We now ask at which pressure the lattice parameter c of CuAg5As2S8 (C2) reaches 7.878 Å, to within 0.003 Å, and we answer this with calculations using PBEsol in Quantum ESPRESSO. In answering this, we are restricted to the settings at which a run can be made, namely 0, 0.5, 1, 1.5 and 2 GPa.

The first run, at 0 GPa, gives 7.936 Å.
To correct a value that is too high, we use the fact that pressure usually shortens the lattice parameters. It points to 1 GPa as the next setting, for which we find 7.906 Å.
Fitting a straight line to the last two points, we expect the target at about 1.93 GPa, so the next run is at 2 GPa, the nearest available setting. It yields 7.877 Å.
That falls within the tolerance, so no further runs are needed, and the search is complete after three runs.